A target lattice parameter a among crystals of the NiAs type

Target: a lattice parameter a of 4.0135 Å, with a tolerance of 0.0500 Å, from a pool of 11 crystals of the NiAs type. We calculate candidates one by one with r2SCAN in the unnamed code.

Listed below is the known mean atomic mass for each of the candidates.

| candidate | mean atomic mass (u) |
|---|---|
| InN | 64.41 |
| CdAu | 154.69 |
| ScTe | 86.28 |
| CrP | 41.48 |
| NbCu | 78.23 |
| CoAs | 66.93 |
| AlSb | 74.37 |
| AlP | 28.98 |
| FeTe | 91.72 |
| AlN | 20.49 |
| AlAs | 50.95 |

In earlier results for crystals of the NiAs type, the lattice parameter a was mostly larger where the mean atomic mass was higher. This tells us which candidate to try next.

1. The first calculation, for CrP, gives a lattice parameter a of 3.0733 Å.
2. Too low, which points to a higher mean atomic mass. ScTe, at 86.28 u, gives 4.1443 Å.
3. From the last two results, a straight line gives a mean atomic mass of about 80.81 u. Closest among the rest is NbCu at 78.23 u, which gives 4.0112 Å.

The search stops with this crystal, since it is the one we were looking for.